Search over pressure for Cs2SiF6 (Fm-3m), target band gap 7.7 eV within 0.1 eV, using PBEsol in GPAW. Only 0, 2.5, 5 and 10 GPa are available as settings.

Beginning at 0 GPa: 7.2 eV. Value too low at the extreme setting of the first run. That leaves settings on one side only. Next: 2.5 GPa, giving 7.7 eV. This lies within tolerance. No further runs are needed.